My aim was to find the thickness of a film with (10-10) faces for which the density of states near the Fermi level of IrSn (NiAs type) comes to 1.045 states/eV per atom with an accuracy of 0.030 states/eV per atom. I did this with PBEsol in GPAW 26.7.0. My calculations are limited to the settings 3.5, 6.9, 10.4 and 13.8 Å.

I began with a run at 10.4 Å, which gave 0.465 states/eV per atom.

With the value too low and only one point so far, I needed a second run to see the trend. At 3.5 Å I got 1.052 states/eV per atom.

The result is within the tolerance, which ended the search after two runs.